Screening point defects in crystals that contain gallium for a target maximum gap near the Fermi level

The question was which of 14 point defects in crystals that contain gallium had a maximum gap near the Fermi level of 1.97 eV, within 0.08 eV. The maximum gap near the Fermi level was calculated for one candidate at a time with PBE in the unnamed code.

The distance to the site's neighbours of each candidate was already known from earlier calculations and is listed below.

| candidate | crystal structure | defect | mean distance to neighbours (Å) |
|---|---|---|---|
| AlGaCu2Se4 | I-4 | Sb-doped, cell of 32 atoms | 2.5705 |
| AlGaInN3 | Cm | Ge-doped, cell of 36 atoms | 1.9249 |
| Al2GaP3 | Cm | 12.5% Zn | 2.3810 |
| Sr2VGaO6 | Fm-3m | F-doped, cell of 40 atoms | 2.0856 |
| Al2Ga2AsP3 | Cm | Ge-doped, cell of 32 atoms | 2.4527 |
| Ga2O3 | Ia-3 | F-doped, cell of 40 atoms | 2.2020 |
| Ga3InS6 | R3 | Ge-doped, cell of 40 atoms | 2.5584 |
| Sc3GaO6 | R-3 | Zr-doped, cell of 40 atoms | 2.1281 |
| GaIn2P3 | Imm2 | Sn-doped, cell of 30 atoms | 2.6041 |
| Al2Ga5As6P | R3m | Zn-doped, cell of 42 atoms | 2.4601 |
| AlGaO3 | R32 | 16.7% N | 2.0112 |
| AlGa2N3 | P6_3mc | Hg-doped, cell of 36 atoms | 2.2330 |
| AlGa2AsP2 | P3m1 | C-doped, cell of 24 atoms | 2.0358 |
| MgGa2O4 | Imma | In-doped, cell of 56 atoms | 2.0651 |

In selecting candidates, I relied on the trend found earlier for point defects in crystals that contain gallium: those with a larger distance to the site's neighbours mostly showed a smaller maximum gap near the Fermi level.

The first candidate was Sn-doped GaIn2P3, whose maximum gap near the Fermi level came out as 0.51 eV. This was too low, so a crystal with a smaller distance to the site's neighbours was tried next: Hg-doped AlGa2N3, with a distance to the site's neighbours of 2.2330 Å. It gave 1.64 eV. The last two results, joined by a straight line, pointed to a distance to the site's neighbours of about 2.1246 Å. The nearest remaining candidate, Zr-doped Sc3GaO6 with 2.1281 Å, gave 4.11 eV. A straight line through the last two results gave about 2.2190 Å for the distance to the site's neighbours at the target. The candidate left closest to this was F-doped Ga2O3, at 2.2020 Å, and it gave 1.97 eV. It was thus the crystal the search had aimed at, and no further candidates were examined.